The aim of this search is to find the isotropic strain at which the volume per atom of Ga2O3 (corundum) reaches 10.51 Å³, within 0.05 Å³. The question is answered with PBE calculations in the unnamed plane-wave code. It should be kept in mind that the runs are restricted to the settings 0, +0.75, +1.5, +2.25 and +3 %.

The search begins at +0.75 %, where the result is 10.29 Å³. So far the value is too low. Since a stretched lattice has more volume per atom, the next setting should lie on the side that corrects this, and +2.25 % was chosen. It gave 10.75 Å³. By a linear estimate from the two most recent runs, the target lies at about +1.47 %. The calculation at the nearest available setting, +1.5 %, gives 10.52 Å³. This is within the tolerance, and the search ends here after three runs.